Target: a density of states near the Fermi level of 0.52 states/eV per atom for TaC (rock salt), with a tolerance of 0.01 states/eV per atom. The setting to vary is the share of Ta replaced by V, and the calculations use r2SCAN in the unnamed plane-wave code. The settings available for the runs are 0, 25, 50, 75 and 100 %, and no others.

At 100 %, the first result is 0.54 states/eV per atom. The value from the first run, made at the extreme setting, is too high. With only one direction left, we take 75 % next. The result is 0.52 states/eV per atom. The value lies within the tolerance of the target, so no further runs are needed.